Runs with GLLB-SC in GPAW 26.7.0 were used to locate the strain along [0001] under uniaxial stress at which the band gap of Mo2Te3Se (P3m1) equals 0.90 eV to within 0.01 eV. Before these calculations, the structures had been relaxed with rev-vdW-DF2. Calculations can only be done at -1.6, -0.8, 0, +0.8 and +1.6 %.

I started at 0 %, which gives 0.97 eV. The value is above the target. With a single point the direction is unknown, so I tried +0.8 % next, which gives 1.03 eV. A linear estimate from the last two points puts the target near -0.93 %. The closest setting that can be run is -0.8 %, and it gives 0.90 eV. That result is within the tolerance of the target, which ends the search.